Finding the pressure at which Hf3C2 (P6_3/mmc) reaches a target mean nearest-neighbour distance

The task is to find the pressure at which Hf3C2 (P6_3/mmc) has a mean nearest-neighbour distance of 2.2332 Å, to within 0.0009 Å. Each run uses r2SCAN in VASP. Runs can only be done at 0, 1.5, 3 and 6 GPa. Nothing in between is available.

A first run at 0 GPa gives a value of 2.2359 Å. So far the result is too high. It is known that pressure usually brings the atoms closer together. This points to 3 GPa as the next setting, and it gives 2.2273 Å. Joining the last two results by a straight line gives about 0.9 GPa for the target. At 1.5 GPa, the nearest setting, the result is 2.2315 Å. Neither 0 GPa nor 1.5 GPa, adjacent among the available settings, gives a result within the tolerance, although their results enclose 2.2332 Å. The closer of the two is 1.5 GPa with 2.2315 Å. A linear estimate places the crossing at about 0.9 GPa.